### Finding a chosen effective hole mass among crystals that contain germanium

Which of 12 crystals that contain germanium has an effective hole mass of 2.82 mₑ, within 0.06 mₑ? The effective hole mass is calculated for one candidate at a time. The calculations use rev-vdW-DF2 in VASP 6.6.1.

The table below shows the band gap for each candidate. These values come from earlier calculations.

| candidate | structure | band gap (eV) |
|---|---|---|
| Ge4Se3S | Cmc2_1 | 0.770 |
| GeO | Pnma | 1.405 |
| TiZn2GeO6 | R3 | 2.533 |
| Ge3SnSe4 | Cm | 0.694 |
| TiGeO3 | P4mm | 1.630 |
| MgGeO2 | Cm | 1.428 |
| Ge8Te2Se3S3 | Pm | 0.360 |
| ZnGeO2 | C2/m | 0.875 |
| MnGeP2Se6 | C2 | 0.424 |
| GeSnO3 | C2/m | 0.782 |
| GeS | Cmcm | 0.420 |
| Sc2GeSb2Te7 | P3m1 | 0.426 |

For crystals that contain germanium, earlier results link two properties. When the band gap is larger, the effective hole mass is mostly larger. The search follows this trend.

The first calculation is for Ge3SnSe4. It gives an effective hole mass of 0.40 mₑ.

This lies below the target. A larger band gap should help. TiZn2GeO6 is taken next, with a band gap of 2.533 eV. The result is 2.80 mₑ.

That is close enough to 2.82 mₑ. So this crystal is the answer. It took two runs.